### Selecting among crystals of two elements by minimum direct gap

Target: a minimum direct gap of 1.236 eV, within 0.200 eV. Candidates: 12 crystals of two elements. Method: LAK in VASP 6.6.1, one crystal per run. Before these calculations, all structures had been relaxed with PBEsol. The table below gives the known mean atomic mass of each candidate.

\begin{tabular}{lr}
\hline
candidate & mean atomic mass (u) \\
\hline
SiC (R3m) & 20 \\
NaCl (rock salt) & 29 \\
RuO2 (fluorite) & 44 \\
Cr2O3 (R-3c) & 30 \\
InF3 (ReO3 type) & 43 \\
SiO2 (Ima2) & 20 \\
Cs2Se (P6\_3/mmc) & 115 \\
SiGe (wurtzite) & 50 \\
GaN (wurtzite) & 42 \\
Si3N4 (P31c) & 20 \\
FeP2 (Pnnm) & 39 \\
PbCl2 (Pnma) & 93 \\
\hline
\end{tabular}

We rely on a trend seen earlier for crystals of two elements: where the mean atomic mass is higher, the minimum direct gap is mostly smaller. This helps decide which candidate comes next.

First up is Cr2O3, with a calculated minimum direct gap of 2.875 eV. Since the value is too high, the next choice is SiGe, whose mean atomic mass of 50 u is higher. It yields 1.167 eV. That result is within the tolerance, so this crystal is the one sought.